Finding the biaxial strain in the (001) plane that gives GeO2 (rutile) a set density

For GeO2 (rutile), the biaxial strain in the (001) plane that gives a density of 5.97 g/cm³, within 0.01 g/cm³, is sought with rigid-ion Morse calculations in LAMMPS 22 Jul 2025. Runs can be made at 0, +0.75, +1.5 and +2.25 % and at no other settings.

Run one: +0.75 %, with 6.10 g/cm³. The current value is too high. As stretching a crystal usually lowers its density, the search steps to +1.5 % and obtains 6.03 g/cm³. On a straight line through the last two points, the target lies at about +2.14 %. A run at the nearest setting, +2.25 %, gives 5.97 g/cm³. This is within tolerance of the target, 5.97 g/cm³, and the search ends after three runs.